Screening crystals that contain indium by maximum zone-centre phonon frequency without LO shift

In this exercise, the maximum zone-centre phonon frequency without LO shift of 13 crystals that contain indium is calculated one candidate at a time, using r2SCAN+D3(BJ) in the unnamed plane-wave code, until one comes within 20.00 cm⁻¹ of 152.87 cm⁻¹.

The following table gives the known mean atomic mass for each candidate.

\begin{tabular}{lr}
\hline
candidate & mean atomic mass (u) \\
\hline
InAlN2 (P-4m2) & 42 \\
YInO3 (R32) & 50 \\
AlInBiAs (R3m) & 106 \\
InTe (P-6m2) & 121 \\
AlGaInAs3 (Imm2) & 73 \\
In2S3 (Cmc2\_1) & 65 \\
GaIn3Se3S (P3m1) & 85 \\
ScInN2 (Pmn2\_1) & 47 \\
GaInS3 (Cmc2\_1) & 56 \\
In4BiSb3 (I4mm) & 129 \\
GaInN2 (R-3m) & 53 \\
InTe (R3m) & 121 \\
GaInCu2O4 (P-3m1) & 47 \\
\hline
\end{tabular}

For crystals that contain indium, previous calculations suggest that as the mean atomic mass rises, the maximum zone-centre phonon frequency without LO shift tends to fall. We choose the next candidate on that basis. Our first candidate, ScInN2, gives 633.10 cm⁻¹. Since the value is too high, we try In4BiSb3, whose mean atomic mass is higher at 129 u. The result is 156.78 cm⁻¹. This crystal meets the requirement, so no further candidates need to be checked.